**On the biaxial strain in the (001) plane required for a given volume per atom of SiGe5N8 (Pm)**

For SiGe5N8 (Pm), the biaxial strain in the (001) plane is sought at which the volume per atom equals 12.4 Å³ within a tolerance of 0.1 Å³. The calculations are done with r2SCAN in VASP. A run may be performed at each of the settings -3, -1.5, 0, +1.5 and +3 %, but at no other setting.

Starting at +1.5 %, the calculation gives 12.2 Å³. The current value is too low. It is known that stretching a crystal usually gives it more volume, so the search continues with +3 %, which yields 12.4 Å³. The target is thus met within the tolerance, and the search concludes after two runs.